At which strain along [110] under uniaxial stress does Nb4N3 (I4/mmm) attain a volume per atom of 11.967 Å³, within a tolerance of 0.008 Å³? Calculations with r2SCAN in VASP are used to answer this. Runs can be carried out at -1.5, -0.75, 0, +0.75 and +1.5 % only.

A first calculation is carried out at 0 %. It gives 11.885 Å³. With the value too low, the relation that stretching a crystal usually gives it more volume determines the side on which to continue. The run at +1.5 % returns 11.966 Å³. This result is within the tolerance, and the search ends after two runs.